On the dependence of the mean nearest-neighbour distance of AuTeI (P2_1/c) on biaxial strain in the (010) plane

The aim is to find, by calculation with PBE+D3(BJ) in VASP, the biaxial strain in the (010) plane for which the mean nearest-neighbour distance of AuTeI (P2_1/c) equals 2.6744 Å within 0.0006 Å. Calculations are available at -3, -1.5, 0, +1.5 and +3 % and at no other settings.

At 0 %, the starting point, the result is 2.6787 Å. So far the result is too high. It is known that stretching a crystal usually moves its atoms apart, and this points the search toward -1.5 %. The value there is 2.6758 Å. The change was right in direction but too small. A run at -3 %, further along, yields 2.6743 Å. This lies within the tolerance of the target, and the search ends after three runs.